Change in volume per atom of B5As3N2 (Imm2) as a function of pressure: locating a target value

For B5As3N2 (Imm2), the pressure is sought at which the change in volume per atom equals −5.859 % within 0.300 %. The search uses GFN1-xTB as implemented in tblite. The set of permitted settings is limited to 4, 8, 12 and 16 GPa, and any run must use one of these.

The first run, at 16 GPa, gives −6.343 %. Next is 12 GPa, which gives −4.964 %. It was chosen because the first run, at an extreme of the range, gave a value below the target, so only one side of the range was left to search. The search ends without a match. Settings 12 GPa and 16 GPa are neighbours, and their results bracket the target of −5.859 %, yet both fall outside the tolerance. Of the two, 16 GPa comes closest, with −6.343 %, and linear interpolation puts the target at roughly 14.6 GPa.